Tuning the mean nearest-neighbour distance of Cs4ZrHfI12 (R-3m) by share of I replaced by Br

This entry determines the share of I replaced by Br at which the mean nearest-neighbour distance of Cs4ZrHfI12 (R-3m) reaches 3.0118 Å, within 0.0100 Å, using PBEsol calculations in the unnamed code. Of all possible settings, only 0, 33.3, 41.7, 91.7 and 100 % are covered by calculations.

At 91.7 %, the starting point, the result is 2.8855 Å. This is too low. A single run does not show which way to go, so a second run is made at 41.7 %. It gives 2.9878 Å. Drawing a straight line through the two latest results puts the target near 30.0 %. At 33.3 %, the nearest setting, the result is 3.0136 Å. The search is complete after three runs, since the result lies within the tolerance.